We search 12 zinc-doped crystals for one with a maximum gap near the Fermi level of 1.294 eV, within 0.100 eV, and calculate each candidate in turn with PBEsol in Quantum ESPRESSO.

The following table gives the change in volume per atom of the candidates, taken from earlier calculations.

| candidate | crystal structure | defect | change in volume (%) |
|---|---|---|---|
| AlInAsP | Pmm2 | Zn-doped, cell of 24 atoms | -0.4 |
| Li2Ta2PbO7 | I4/mmm | Zn-doped, cell of 24 atoms | 0.6 |
| K3Ta3B2O12 | P-62m | Zn-doped, cell of 40 atoms | 2.6 |
| ScAl2GaN4 | P3m1 | Zn-doped, cell of 32 atoms | 0.6 |
| LiH2N | I-4 | Zn-doped, cell of 32 atoms | 11.5 |
| YAlIn2N4 | Pm | Zn-doped, cell of 32 atoms | -2.3 |
| SrMnSbF | P4/nmm | Zn-doped, cell of 32 atoms | 0.3 |
| NiCO3 | R-3c | Zn-doped, cell of 40 atoms | 0.9 |
| NaAgH2O2 | P2_12_12 | Zn-doped, cell of 36 atoms | -3.7 |
| GaBAsP | R3m | Zn-doped, −1.2% biaxial strain in the (0001) plane, cell of 28 atoms | 0.4 |
| GaIn2P3 | P3m1 | Zn-doped, cell of 36 atoms | -0.3 |
| SrLaGaO4 | I4mm | Zn-doped, cell of 35 atoms | 0.3 |

Among zinc-doped crystals, a larger change in volume per atom mostly goes with a larger maximum gap near the Fermi level, according to earlier results. This guides which candidate we try.

1. First comes Zn-doped SrMnSbF, with a result of 0.305 eV.
2. The value falls short, and Zn-doped K3Ta3B2O12 (change in volume per atom 2.6 %, which is larger) comes next, giving 2.866 eV.
3. A straight line through the last two results puts the target at a change in volume per atom of about 1.2 %. Of the crystals left, Zn-doped NiCO3 comes nearest, with 0.9 %. It gives 1.334 eV.

This is the crystal we look for, and no further candidates are needed.